### Search for the biaxial strain in its plane that sets the film height of WTeSe (single layer)

We determine, with r2SCAN calculations in the unnamed plane-wave code, the biaxial strain in its plane that brings the film height of WTeSe (single layer) to 3.695 Å within 0.006 Å. The available settings are limited to -2.4, -1.2, 0, +1.2 and +2.4 %.

A first calculation at 0 % gives 3.750 Å. The result is too high. With only one point the direction is unknown, so the next run is at +2.4 %, giving 3.691 Å.

With this result inside the tolerance, the search is complete after two runs. Exactly 3.695 Å would require about +2.24 %, as interpolation between the runs shows.